For WMoN2 (P3m1), the biaxial strain in the (0001) plane was sought at which the mean nearest-neighbour distance equals 2.1451 Å to within 0.0005 Å, using VASP with LDA. No settings other than 0, +0.5, +1 and +1.5 % are accessible in the calculations.

The first run, at 0 %, gave 2.1382 Å. Because stretching a crystal usually moves its atoms apart, a result that is too low indicates on which side the next setting lies. +0.5 % was therefore run, giving 2.1417 Å. A linear estimate from the last two results places the target near +0.99 %. The closest available setting is +1 %, which gave 2.1453 Å. With this result inside the tolerance, the search was concluded after three runs.